## Searching crystals that contain hafnium for a given formation energy

Which of 9 crystals that contain hafnium has a formation energy of -0.67 eV/atom, to within 0.10 eV/atom? We calculate the formation energy for one candidate at a time, using r2SCAN in VASP 6.6.1.

The mean nearest-neighbour distance of every candidate is already known from earlier calculations, and the values are collected in the following table.

```
candidate   structure  mean nearest-neighbour distance (Å)
Zr2HfSiC4        P3m1                                2.074
Hf3SnO8           P-1                                2.044
HfSi2          P6/mmm                                2.510
Hf4ZnPt          C2/m                                2.865
Hf2Ti2CN3          Cm                                2.185
HfVMo2O8        P-4m2                                1.972
ZrHf2NiSi4         Pm                                2.475
HfNbO4          P-4m2                                2.051
ZrHfNb2S8        C2/m                                2.495
```

To guide the choice, we use what earlier results for crystals that contain hafnium show, namely that a larger mean nearest-neighbour distance usually comes with a higher formation energy. The first candidate is Hf2Ti2CN3, and its formation energy comes out as -1.78 eV/atom. Since the result is too low, we choose ZrHf2NiSi4, whose mean nearest-neighbour distance of 2.475 Å is larger. The calculation gives -0.60 eV/atom. We have therefore found the crystal we were looking for, after two runs in total.